The band gap of 8 crystals of space group Fdd2 is calculated one candidate at a time, with PBE in GPAW, until one reaches 1.397 eV within 0.060 eV. The table gives the mean nearest-neighbour distance of every candidate from earlier calculations.

| candidate | mean nearest-neighbour distance (Å) |
|---|---|
| TiSiGe | 2.596 |
| Al2O3 | 1.832 |
| Ag2O3 | 2.000 |
| ZrSiGe | 2.706 |
| RbKPd3Te4 | 2.913 |
| PtF4 | 1.927 |
| NaBiS2 | 2.720 |
| GeSe2 | 2.396 |

The choice is guided by earlier results for crystals of space group Fdd2: a larger mean nearest-neighbour distance usually comes with a smaller band gap. ZrSiGe is calculated first and gives 0.000 eV. The value falls short of the target, so the next candidate has a smaller mean nearest-neighbour distance. GeSe2, at 2.396 Å, gives 1.461 eV. The value lies above the target, so TiSiGe is chosen for its larger mean nearest-neighbour distance, 2.596 Å. It yields 0.000 eV. After three runs, no crystal was found. The results so far and the guiding rule place the mean nearest-neighbour distance of the wanted crystal between 2.396 Å and 2.596 Å. None of the remaining candidates lies in this interval. The nearest value was that of GeSe2, 1.461 eV.